The question is which of 10 crystals of four elements reaches a formation energy of -1.79 eV/atom, to within 0.10 eV/atom. Each candidate is calculated separately with PBEsol, using the unnamed code. Each candidate's mean nearest-neighbour distance is known from earlier calculations. The values are:

```
candidate    structure  mean nearest-neighbour distance (Å)
NiPt3Si3Ge          Pm                               2.3786
Sr3Zr2TiO9        Cmmm                               2.1181
MgTa2SiO8           P2                               1.8595
Co3Ni4Pd8Pt        R3m                               2.5488
Hf2TiSiO8        I-4m2                               1.7797
Sr2SeSO6           P-1                               1.8216
TiTaV2O8            Cm                               1.8645
LiNb2AgO6           R3                               1.9595
InAu2Sn2Pb         R3m                               2.8595
TaWSi2Ge2           Cm                               2.6605
```

Among crystals of four elements, a larger mean nearest-neighbour distance mostly goes with a higher formation energy, as earlier results show. We use this to choose among the candidates.

1. Starting with TaWSi2Ge2, we obtain -0.30 eV/atom.
2. The result is above the target. The next choice is a crystal with a smaller mean nearest-neighbour distance: Sr3Zr2TiO9, at 2.1181 Å. It gives -3.30 eV/atom.
3. Linear estimate: a mean nearest-neighbour distance of about 2.3911 Å. Nearest candidate left: NiPt3Si3Ge, with 2.3786 Å. Result: -0.65 eV/atom.

No crystal was found. To see why the search stops, compare two facts. First, the results so far and the search rule require a mean nearest-neighbour distance between 2.1181 Å and 2.3786 Å. Second, none of the candidates not yet tried lies in that range. The result nearest to the range was -0.65 eV/atom, for NiPt3Si3Ge.